This section searches for the share of Sn replaced by C at which Si5Sn (P3m1) has a mean nearest-neighbour distance of 2.148 Å, within 0.010 Å. The runs use MACE-MPA-0 in MACE. The data set covers 0, 25, 50, 75 and 100 % and no intermediate settings.

The first run, at 50 %, gives 2.246 Å. The value is above the target. With only one run, the direction is not yet known, so 75 % is tried next and gives 2.195 Å. A linear estimate from the previous two runs gives about 98 %. Next comes 100 %, the nearest available setting, with 2.144 Å. Since this lies within the tolerance of the target, no further runs are needed.